### Search among crystals of space group Cmmm that contain oxygen for a target volume per atom

The volume per atom of 9 crystals of space group Cmmm that contain oxygen is calculated one by one with PBE+U in SIESTA 5.4.2 until one comes to 9.4 Å³ within 0.2 Å³. Known values of mean atomic mass for all candidates:

```
candidate,mean atomic mass (u)
ZrGeO4,38.0
SiGeO4,27.5
HfGeO4,52.5
Ba3Zr2SnO9,57.1
ZrHfO4,55.6
ZrSiO4,30.6
TiGeO4,30.7
BaSrHf2O6,67.8
ZrTi3O8,30.2
```

Within crystals of space group Cmmm that contain oxygen, earlier data link a higher mean atomic mass with a larger volume per atom in most cases. This guides the choice, and the rule is not applied beyond crystals of space group Cmmm that contain oxygen.

The search begins with Ba3Zr2SnO9, whose volume per atom comes out at 15.1 Å³. Too high: the search moves to a lower mean atomic mass, choosing SiGeO4 (27.5 u). The result is 9.0 Å³. The last two results, joined by a straight line, point to a mean atomic mass of about 29.4 u. Of the remaining crystals, ZrTi3O8 (30.2 u) is nearest, with 11.5 Å³. The search did not find the wanted crystal. Its mean atomic mass should fall between 27.5 u and 30.2 u, going by the rule followed and the results from three runs. No candidate left untried lies in that interval. The closest result was for SiGeO4, with 9.0 Å³.